Using UPET 0.3.1 and PET-OMat-S, we look for the biaxial strain in the (001) plane at which the calculated volume per atom of NbAlFe2 (Heusler) equals 12.820 Å³, allowing a deviation of 0.030 Å³. The set of possible settings is fixed: runs can be made at -1.5, -0.75, 0, +0.75 and +1.5 %, but not at any other value.

Our first run is at 0 %, and it comes out at 12.958 Å³. Since the value is too high and stretching a crystal usually gives it more volume, there is no need to test settings on the other side. The next run, at −0.75 %, produces 12.820 Å³. This result is within the tolerance, which completes the search.